At which biaxial strain in the (001) plane does the volume per atom of Mg2Cd2Te2SeS (Pmm2) reach 29.87 Å³, within 0.02 Å³? r2SCAN calculations in VASP 6.6.1 answer this. Calculations are available only at the following settings: -1, -0.5, 0, +0.5 and +1 %.

Starting at 0 %, the value comes out as 29.80 Å³. It is known that stretching a crystal usually gives it more volume. As the value is too low, the search moves to +0.5 % and obtains 29.88 Å³.

With 29.88 Å³ at +0.5 %, the target of 29.87 Å³ is met after two runs. Interpolation between the runs places exactly 29.87 Å³ at about +0.438 %.